### Finding the pressure that gives CuAg2Sn (P3m1) the wanted mean nearest-neighbour distance

I am looking for the pressure at which the mean nearest-neighbour distance of CuAg2Sn (P3m1) comes to 2.693 Å (within 0.005 Å), using PBEsol in VASP. I can only run calculations at the following settings: 0, 5, 10 and 20 GPa.

My first calculation was at 0 GPa. The result is 2.724 Å.

The value so far was too high. Since pressure usually brings the atoms closer together, I moved to 10 GPa, on the side this points to, and obtained 2.665 Å.

From a straight line through the two most recent points, the target should be near 5.3 GPa. Running at 5 GPa, the closest available setting, gives 2.692 Å.

This result lies within the tolerance, and I ended the search at this point.